A wanted surface energy within a set of films with (100) faces that contain phosphorus

Among 10 films with (100) faces that contain phosphorus, we look for a surface energy of 0.401 J/m², within 0.070 J/m². The surface energy of each candidate is calculated in turn, with SevenNet-l3i5 in SevenNet.

Before starting, it helps to look at what is already known. The mean nearest-neighbour distance of each candidate has been calculated before and is given below.

| candidate | crystal structure | film | mean nearest-neighbour distance (Å) |
|---|---|---|---|
| Co2ReWP2(100) | Pmn2_1 | 7.6 Å | 2.2838 |
| AlGa2As2P(100) | Imm2 | 6.0 Å | 2.3890 |
| NaMnP(100) | P4/nmm | 7.5 Å | 2.4791 |
| In5As4P(100) | I-4m2 | 4.3 Å | 2.6230 |
| TaNbAsP(100) | Imm2 | 10.2 Å | 2.5074 |
| Na5SrCaP3(100) | I-4m2 | 5.0 Å | 2.8476 |
| CaAg2P2(100) | I4/mmm | 4.2 Å | 2.5032 |
| LaNi2P2(100) | I4/mmm | 7.9 Å | 2.3649 |
| Al2Ga3Sb4P(100) | Imm2 | 4.2 Å | 2.5494 |
| MnCo2WP2(100) | Pmn2_1 | 7.1 Å | 2.2727 |

We can use what is known about films with (100) faces that contain phosphorus. In earlier results, those with a larger mean nearest-neighbour distance mostly had a lower surface energy, and we choose the next candidate accordingly. We begin with TaNbAsP(100), which gives 2.166 J/m². That is too high, so we turn to a crystal with a larger mean nearest-neighbour distance: In5As4P(100), with 2.6230 Å. It gives 0.389 J/m². This crystal is the one we were looking for, since its result lies within the tolerance of the target.